This search covers 11 crystals that contain chromium. The target is a density of 12.05 g/cm³, with a tolerance of 0.40 g/cm³, and I calculate the candidates singly with PBE in the unnamed plane-wave code.

The mean atomic mass of each candidate is already known and is listed below.

| candidate | structure | mean atomic mass (u) |
|---|---|---|
| CrO2 | rutile | 28.00 |
| CrSiS | P4mm | 37.38 |
| CrW3 | Cu3Au type | 150.88 |
| CrRe | Fd-3m | 119.10 |
| Cr2MoSi6 | C222 | 40.94 |
| Cr2AsSe | P-6m2 | 64.47 |
| Cr2W | cubic Laves | 95.94 |
| CrMo2Ge6 | Fmmm | 75.52 |
| Nb3Cr | Fm-3m | 82.68 |
| CrO2 | P4_2/mnm | 28.00 |
| CrMo3Si8 | P4/mmm | 47.04 |

For crystals that contain chromium, the density is mostly higher where the mean atomic mass is higher, according to earlier results. This guided my choice.

The first calculation, for CrMo3Si8, gives 5.91 g/cm³. The value is too low. So the next pick is Cr2W, whose mean atomic mass is higher, at 95.94 u. It gives 12.14 g/cm³. This is the crystal I was looking for, so the search ends after two runs.